We want a crystal among 13 point defects in crystals that contain oxygen whose change in volume per atom is 1.53 % to within 0.30 %. Each candidate is calculated separately with HSE06 in the unnamed code.

From earlier calculations, the candidates have the following distances to the site's neighbours:

```json
[
  {"candidate": "LaCuO2", "crystal structure": "R-3m", "defect": "12.5% Cd", "mean distance to neighbours (Å)": 2.131},
  {"candidate": "CaCu2O3", "crystal structure": "Pmmn", "defect": "4.17% H", "mean distance to neighbours (Å)": 1.598},
  {"candidate": "Ga4GeO8", "crystal structure": "C2/m", "defect": "12.5% S", "mean distance to neighbours (Å)": 2.288},
  {"candidate": "LaCuO3", "crystal structure": "R-3c", "defect": "25% Cd", "mean distance to neighbours (Å)": 2.151},
  {"candidate": "MgTa2O6", "crystal structure": "P4_2/mnm", "defect": "P-doped, cell of 36 atoms", "mean distance to neighbours (Å)": 2.387},
  {"candidate": "NbO", "crystal structure": "Pm-3m", "defect": "F-doped, cell of 24 atoms", "mean distance to neighbours (Å)": 2.213},
  {"candidate": "La2BiO2", "crystal structure": "I4/mmm", "defect": "S-doped, cell of 25 atoms", "mean distance to neighbours (Å)": 2.639},
  {"candidate": "Y2O3", "crystal structure": "Ia-3", "defect": "Pb-doped, cell of 40 atoms", "mean distance to neighbours (Å)": 2.359},
  {"candidate": "CoPtO2", "crystal structure": "R-3m", "defect": "Li-doped, cell of 28 atoms", "mean distance to neighbours (Å)": 1.942},
  {"candidate": "Sr2TaAlO6", "crystal structure": "Fm-3m", "defect": "8.33% S", "mean distance to neighbours (Å)": 2.406},
  {"candidate": "V2O3", "crystal structure": "R-3c", "defect": "Sn-doped, cell of 40 atoms", "mean distance to neighbours (Å)": 2.059},
  {"candidate": "TaBiO4", "crystal structure": "P-1", "defect": "S-doped, cell of 24 atoms", "mean distance to neighbours (Å)": 2.459},
  {"candidate": "ZrO2", "crystal structure": "P2_1/c", "defect": "25% Lu", "mean distance to neighbours (Å)": 2.248}
]
```

Earlier results for point defects in crystals that contain oxygen show that those with a larger distance to the site's neighbours mostly have a larger change in volume per atom. This guides the choice.

The first calculation, for S-doped TaBiO4, gives a change in volume per atom of 4.05 %.

The result lies above the target. A crystal with a smaller distance to the site's neighbours comes next, ZrO2 with 25% Lu (2.248 Å), and gives 3.95 %.

The value is too high. Moving to a smaller distance to the site's neighbours, we take LaCuO2 with 12.5% Cd, whose distance to the site's neighbours is 2.131 Å, and obtain 1.60 %.

That matches the target of 1.53 %, and the search among the crystals stops here.